We look for the biaxial strain in the (0001) plane that brings the density of Hf2Ti2AlN3 (P6_3/mmc) to 8.45 g/cm³ within 0.02 g/cm³, calculating with r2SCAN in VASP 6.6.1. We can perform runs at -2, -1, 0, +1 and +2 %, but at no other settings.

Starting at 0 %, the result is 8.68 g/cm³.

The present result is too high, and stretching a crystal usually lowers its density. This points to +2 % as the next setting. There the value comes out at 8.45 g/cm³. With this the target of 8.45 g/cm³ is met within the tolerance, and the search is complete.